The task is to find, among 11 crystals of four elements, a crystal with a degree of spin polarisation near the Fermi level of 18 % within 4 %. We calculate one candidate after another with r2SCAN+rVV10, using the unnamed plane-wave code. The calculations use crystal structures that we relax beforehand with PBE.

The table below lists the known mean atomic mass of each candidate.

```
candidate,structure,mean atomic mass (u)
Fe3CoNiPd,Amm2,65.3
LuMnCoSi2,I-4m2,69.0
MnCrAlSb,P2_1,63.9
FeSnBi2O6,Cm,68.9
NiBiSO2,P4mm,66.3
CuAuPtRu,Pmm2,139.2
VMnB2O6,R-3,22.3
CoCuAuPt,Pmm2,128.6
SrRu2PbO6,I-42m,59.3
MnBiSO2,P4mm,65.6
InCoAgSb,Pmn2_1,100.8
```

Among crystals of four elements, a higher mean atomic mass mostly goes with a lower degree of spin polarisation near the Fermi level, according to earlier results. This guides which candidate I pick next.

Our first calculation treats MnCrAlSb and gives a degree of spin polarisation near the Fermi level of 68 %. Since the last value is too high, the next candidate is InCoAgSb, with a higher mean atomic mass of 100.8 u. We obtain 3 %. This is below the target, so we pick a crystal with a lower mean atomic mass next: LuMnCoSi2, with a mean atomic mass of 69.0 u. It gives 53 %. The search toward the target of 18 % ends without a match. Based on the results and the rule I follow, the mean atomic mass should lie between 69.0 u and 100.8 u, but none of the candidates I have not yet tried falls there. The closest value belongs to InCoAgSb: 3 %.